The biaxial strain in the (001) plane at which CoSi (P2_13) attains a prescribed volume per atom

For CoSi (P2_13), the biaxial strain in the (001) plane is sought at which the volume per atom equals 10.57 Å³ within a tolerance of 0.01 Å³. The calculations use PBEsol in GPAW. At settings other than -0.5, 0, +0.5 and +1 %, no runs could be done.

A first run is made at 0 %. It gives 10.64 Å³. It is known that stretching a crystal usually gives it more volume. With the current value too high, the search therefore moves to -0.5 %, where the result is 10.57 Å³. The deviation from the target is now within the tolerance, and the search is concluded.